Which of 13 crystals with the cubic Laves structure has a transverse speed of sound of 3.2 km/s, within 0.1 km/s? The transverse speed of sound is calculated for one candidate at a time with PBEsol in the unnamed code. Earlier calculations provide the mean nearest-neighbour distance for every candidate, as shown in the following table.

```
candidate,mean nearest-neighbour distance (Å)
ZrFe2,2.5878
LaMg2,3.2464
ThMg2,3.1635
YAl2,2.9191
MnCo2,2.4433
NaPt2,2.7961
HfNi2,2.5551
TaV2,2.6361
ScNi2,2.5468
LaPt2,2.8971
YZn2,2.8406
Co2Mo,2.4430
HfFe2,2.5735
```

In earlier results for crystals with the cubic Laves structure, the transverse speed of sound mostly falls as the mean nearest-neighbour distance rises, so that a larger mean nearest-neighbour distance goes with a lower transverse speed of sound. The candidates are chosen accordingly. For the first candidate, LaPt2, the calculation gives 2.2 km/s. The result is below the target. The search therefore moves to a crystal with a smaller mean nearest-neighbour distance, ScNi2 (2.5468 Å), which gives 3.2 km/s. This value matches 3.2 km/s within the tolerance, so this crystal is the one that was looked for.